At which pressure does the Fermi velocity of GaInSbAs (C2/m) reach 10.663 ×10⁵ m/s, within 0.030 ×10⁵ m/s? Calculations with PBE in GPAW 26.7.0 answer this. Structure relaxation was done separately, with PBEsol. Only the settings 0, 2, 4 and 6 GPa are available for runs.

A first run at 0 GPa yields 10.455 ×10⁵ m/s. The first run used an end of the available range and gave a value below the target. Only settings on one side remain, so 4 GPa is run next. It gives 10.850 ×10⁵ m/s. The linear estimate from the last two runs is about 2.1 GPa. The next run uses the nearest available setting, 2 GPa, and gives 10.654 ×10⁵ m/s. The target is met at 2 GPa, with 10.654 ×10⁵ m/s.